We search 10 films that contain gallium for one with an ionisation energy of 5.41 eV, within 0.03 eV, and calculate the ionisation energy with r2SCAN in GPAW 26.7.0 for one candidate at a time. The crystal structures come from an earlier relaxation with PBEsol.

The following table collects the band gap of the candidates from earlier calculations.

| candidate | crystal structure | film | band gap (eV) |
|---|---|---|---|
| AlGa2AsP2(11-20) | P3m1 | 7.8 Å | 1.461 |
| Ga2InP3(100) | Imm2 | 7.9 Å | 1.546 |
| AlGaAsN(11-20) | P3m1 | 7.0 Å | 1.324 |
| Ga2AsP(100) | Pmn2_1 | 7.9 Å | 1.376 |
| Al2GaAs3(010) | Imm2 | 6.0 Å | 0.523 |
| Al2Ga4Sb3As3(11-20) | – | 8 Å, Sb at the surface | 0.737 |
| GaInTe2(11-20) | R-3m | 4.2 Å | 0.596 |
| AlGaCu2O4(10-10) | P-3m1 | 12.6 Å | 1.225 |
| Al2GaAs2P(11-20) | P3m1 | 7.9 Å | 1.438 |
| GaAs(110) | zinc blende | 8.0 Å | 1.285 |

The choice follows a trend from earlier results for films that contain gallium: where the band gap is larger, the ionisation energy is mostly higher.

Our first calculation, for Al2GaAs2P(11-20), yields an ionisation energy of 5.63 eV. To bring the value down, we take AlGaCu2O4(10-10), a crystal with a smaller band gap of 1.225 eV. The result is 4.97 eV. By linear estimate from the last two results, the target lies near a band gap of 1.367 eV. The closest remaining candidate, Ga2AsP(100) at 1.376 eV, gives 5.43 eV. This crystal meets the criterion, and the search closes.